The mean nearest-neighbour distance of crystals that contain aluminium: a screening for a target value

Among 12 crystals that contain aluminium, the aim is to find one with a mean nearest-neighbour distance of 2.520 Å, within 0.030 Å. The mean nearest-neighbour distance is calculated with PBE in CP2K, one candidate at a time.

The candidates and their known mean atomic masses are listed below.

```
candidate           structure  mean atomic mass (u)
YScAl2O6                P-3m1                 28.38
CsAlTeS                  Pmm2                 79.89
AlGaIn2N4                Fmm2                 47.80
SrHfAl2O6              P4/mmm                 41.61
Al2Ga4As3P3                P1                 54.21
AlBiO3       cubic perovskite                 56.79
Al3Sb3As4P2                Cm                 67.32
AlCu2Ag                  P2/m                 65.49
AlGaBi4Sb6                 Pm                138.60
AlSbO4                 P6_3mc                 35.46
LaAl2B                 P6_222                 50.92
ScNb2AlO8                  Cm                 32.15
```

For crystals that contain aluminium, those with a higher mean atomic mass have mostly shown a larger mean nearest-neighbour distance in earlier results. The choice of the next candidate follows this pattern.

First, LaAl2B is examined. Its mean nearest-neighbour distance is 2.441 Å. The result is below the target. Moving to a higher mean atomic mass leads to AlBiO3, whose mean atomic mass is 56.79 u. The calculation gives 2.059 Å. With AlBiO3, the value moved away from the target instead of toward it. The mean atomic mass does not account for everything. The search is continued. Since the result is too low, a candidate with a higher mean atomic mass is chosen. CsAlTeS has a mean atomic mass of 79.89 u and gives 2.680 Å. A linear estimate based on the two most recent results suggests a mean atomic mass of about 73.94 u. The nearest remaining crystal is Al3Sb3As4P2, whose mean atomic mass is 67.32 u. It gives 2.511 Å. This crystal meets the target of 2.520 Å within the tolerance. Four runs were needed in total.